**Search among crystals that contain manganese for a crystal with a given shear modulus**

Which of 13 crystals that contain manganese has a shear modulus of 10.51 GPa within 2.00 GPa? The shear modulus is calculated with SevenNet-0 in SevenNet, one candidate at a time. Values of volume per atom for all candidates, taken from earlier calculations, are as follows.

| candidate | structure | volume per atom (Å³) |
|---|---|---|
| MnCo2Sn3 | Imma | 18.00 |
| MnAlInCu | P4mm | 15.15 |
| Mn2HgTe2Se | P3m1 | 31.11 |
| MnFeNi9Pt | P4mm | 11.41 |
| MnCo6Pt | P4/mmm | 11.61 |
| MnCo3B4 | Pm | 7.86 |
| ZrMnO3 | R3c | 12.70 |
| VMnFe4 | P6_3mc | 11.73 |
| TaNbMn4 | F-43m | 13.29 |
| KMnH3 | cubic perovskite | 11.36 |
| MnNi2Pd3Ge3 | Amm2 | 14.30 |
| MnCr2As3 | P-3m1 | 16.09 |
| MnPd | P4/mmm | 15.28 |

Since earlier results for crystals that contain manganese show that a larger volume per atom mostly goes with a lower shear modulus, the choice follows this trend.

First, ZrMnO3 is calculated, giving 56.58 GPa.

Being too high, the result calls for a larger volume per atom. Mn2HgTe2Se, with 31.11 Å³, gives 9.99 GPa.

The search therefore ends here, with this crystal as the one sought.